Among 11 crystals that contain aluminium, I searched for the one whose band gap is 1.5 eV, with a tolerance of 0.1 eV. I calculated the band gap for each candidate in turn using PBE+D4 in CP2K 2026.2. Before these calculations, I had relaxed the crystal structures with PBEsol. For every candidate the mean atomic mass was known beforehand, as shown in the table.

```
candidate       structure  mean atomic mass (u)
AlGaCu2O4           P-3m1                  36.0
Mg2AlTlI8            Cmmm                 107.9
Al2Ga3As5             R3m                  63.8
AlGaIn3N5              Cm                  51.1
Al5Ga2InSb2As6         Pm                  67.6
Al2Ga3Sb5             R3m                  87.2
Al2In2AsN3             Pm                  50.1
AlGa3In8P12            P1                  63.6
Al2In3As4N            R3m                  71.2
AlGaO3                 Cm                  28.9
Al2Ga3P5              R3m                  41.8
```

Since earlier results for crystals that contain aluminium show that a higher mean atomic mass mostly means a smaller band gap, I used the mean atomic mass to decide where to look next.

My first calculation was for AlGa3In8P12, with a result of 0.9 eV. The value was too low. I therefore picked Al2In2AsN3, with a lower mean atomic mass of 50.1 u, and got 0.0 eV. The result of Al2In2AsN3 went against the trend I had assumed, which means the mean atomic mass does not explain everything. I continued with the remaining candidates. Since the result was below the target, I moved to a lower mean atomic mass and tried AlGaO3 (28.9 u), which gave 3.1 eV. A straight line through the last two results puts the target at a mean atomic mass of about 39.8 u. Of the candidates left, Al2Ga3P5 (41.8 u) comes nearest, and it gave 1.5 eV. So this is the crystal I was searching for, and I stopped at this point.